## Searching copper-doped crystals that contain sulfur for a target change in volume per atom

Among 10 copper-doped crystals that contain sulfur, we looked for a change in volume per atom of -1.10 %, within 0.05 %. The change in volume per atom was computed with PET-OMat-S+D3(BJ) in UPET for one candidate at a time. The table below lists the distance to the site's neighbours of each candidate from earlier calculations.

\begin{tabular}{lrrr}
\hline
candidate & crystal structure & defect & mean distance to neighbours (Å) \\
\hline
MgZn5Te3S3 & Pm & Cu-doped, cell of 24 atoms & 2.464 \\
Zn3In2S6 & P3m1 & Cu-doped, cell of 33 atoms & 2.294 \\
MgZn2S3 & R3m & Cu-doped, cell of 24 atoms & 2.308 \\
ZnCd5Te5S & P3m1 & Cu-doped, cell of 36 atoms & 2.487 \\
Mg3CdS4 & R3m & Cu-doped, −1.5\% biaxial strain in the (111) plane, cell of 32 atoms & 2.318 \\
Zn5CdS6 & P3m1 & Cu-doped, cell of 36 atoms & 2.297 \\
Rb2MnS2 & Ibam & Cu-doped, cell of 30 atoms & 2.402 \\
MoSnS4 & P-6m2 & Cu-doped, cell of 24 atoms & 2.420 \\
ZnHgSeS & P3m1 & Cu-doped, cell of 36 atoms & 2.374 \\
MgZn3SeS3 & R3m & Cu-doped, cell of 32 atoms & 2.312 \\
\hline
\end{tabular}

The choice of candidates followed a trend from earlier results for copper-doped crystals that contain sulfur. In these, the change in volume per atom mostly falls as the distance to the site's neighbours rises.

For Cu-doped MgZn2S3, the first candidate, the change in volume per atom is -0.72 %. The result exceeds the target. Cu-doped Mg3CdS4, with its larger distance to the site's neighbours of 2.318 Å, gives -1.11 %. The target is met by Cu-doped Mg3CdS4, at -1.11 %.